The task is to find, among 11 films that contain selenium, a crystal whose ionisation energy is 5.351 eV within 0.050 eV. I run LDA in the unnamed plane-wave code for one candidate after another. Before starting, I list the band gap of the candidates, which earlier calculations have already provided.

```
candidate	crystal structure	film	band gap (eV)
Sc2SeS2(100)	I-4m2	3.8 Å	1.430
Zn5Be15Se2S18(11-20)	–	9 Å, Se at the surface	2.324
ZnCdTeSe(11-20)	R3m	12.7 Å	1.006
Y4Te4SeS(100)	Imm2	8.9 Å	0.468
Bi2SeO2(100)	I4/mmm	3.9 Å	1.480
Cd2HgSeS2(010)	Cm	8.3 Å	1.143
ZnHg2Te2Se(010)	–	13 Å, Se at the surface	0.366
Te5Se(100)	C2	17.6 Å	0.384
ZnCd2Te2Se(010)	Imm2	4.3 Å	1.444
In4Se3(110)	Pnnm	9.3 Å	0.160
ZnCdSe2(11-20)	P3m1	6.1 Å	1.882
```

I choose the candidates using a trend from earlier results: among films that contain selenium, the ionisation energy is mostly higher where the band gap is larger.

My first calculation is for ZnCdSe2(11-20), which gives 6.022 eV. This is too high, so I take a crystal with a smaller band gap next: Cd2HgSeS2(010), whose band gap is 1.143 eV. It gives 5.886 eV. The result is above the target. I therefore choose Y4Te4SeS(100), with a smaller band gap of 0.468 eV, and get 4.344 eV. The last two results, joined by a straight line, point to a band gap of about 0.909 eV. I pick ZnCdTeSe(11-20), the nearest remaining candidate with 1.006 eV, which gives 5.343 eV. It matches the target of 5.351 eV within the tolerance, so this is the crystal I was looking for.